The question is which of 12 crystals that contain aluminium has a band gap of 1.6 eV to within 0.2 eV. The band gap is obtained candidate by candidate from revPBE+D3(BJ) calculations in SIESTA 5.4.2. We begin from the volumes per atom obtained in earlier calculations, shown for each candidate in the table that follows.

```
candidate      structure  volume per atom (Å³)
Al3AsP2             P3m1                  20.8
AlN             wurtzite                  10.3
AlInSbAs              Pm                  28.6
Al8Te2Se3S3         P3m1                  23.9
AlIn3O6               R3                  11.9
Al2O3               R-3c                   8.5
ZnAl2S4              R3m                  18.8
ZnAl2S4           spinel                  17.7
AlP          zinc blende                  20.0
Al2CdS4           spinel                  19.1
Al2InAs3            P3m1                  24.6
Al2SeS             P-3m1                  22.4
```

Within crystals that contain aluminium, those with a larger volume per atom have in earlier results mostly shown a smaller band gap, so the volume per atom serves as a guide when choosing among the candidates.

Al2O3 is calculated first, and its band gap is 6.2 eV.

The value is too high. A larger volume per atom should help, so we take Al8Te2Se3S3, whose volume per atom is 23.9 Å³, and obtain 0.3 eV.

Taking the last two results as points on a straight line places the target at a volume per atom near 20.5 Å³. With 20.8 Å³, Al3AsP2 is the nearest remaining candidate. It gives 1.3 eV.

The linear estimate from the last two results is a volume per atom of roughly 19.9 Å³. Among those left, AlP, at 20.0 Å³, is nearest, and its calculation gives 1.6 eV.

We have therefore found the crystal in question and can stop here.